For GaAs (zinc blende), we search for the share of As replaced by P that yields a maximum zone-centre vibration frequency of 288 cm⁻¹ within 4 cm⁻¹, running GFN1-xTB calculations in tblite 0.8.0. We restrict the runs to 0, 25, 50 and 75 %, and no intermediate settings are computed.

Starting at 75 %, we find 308 cm⁻¹. With the first run at the edge of the range and its value too high, every remaining candidate lies on one side. The search turns to 25 % and obtains 289 cm⁻¹. The value now falls within the tolerance, which ends the search after two runs.